Search of crystals that contain calcium for a set value of band gap

Calculations with LDA in SIESTA are used to find, among 10 crystals that contain calcium, one whose band gap is 7.50 eV within 0.10 eV. Candidates are taken one at a time. All crystal structures were relaxed beforehand with PBEsol.

Known values of mean atomic mass for the candidates are as follows.

| candidate | structure | mean atomic mass (u) |
|---|---|---|
| SrCaTaAlO6 | F-43m | 43.16 |
| SrCaZr2O6 | I-42m | 40.61 |
| CaMgS2 | P4/mmm | 32.13 |
| CaLiAlF6 | P-31c | 20.89 |
| Ba2CaZr3O9 | Cmmm | 48.83 |
| SrCaTa2O6 | I-42m | 58.56 |
| CaCrSe4 | I4_1/amd | 67.99 |
| SrCaZrMnO6 | Pmmm | 36.99 |
| CaCoNiGe2 | I-4m2 | 60.59 |
| SrCaRu2O6 | I-42m | 42.58 |

Earlier results for crystals that contain calcium show that those with a higher mean atomic mass mostly have a smaller band gap. This trend, which holds for crystals that contain calcium, guides the choice of candidates. Beginning with CaCoNiGe2, the result is 0.00 eV. This is too low, so the next candidate has a lower mean atomic mass: CaLiAlF6, with 20.89 u. It gives 7.54 eV. This is the crystal sought, as its value is close enough to 7.50 eV.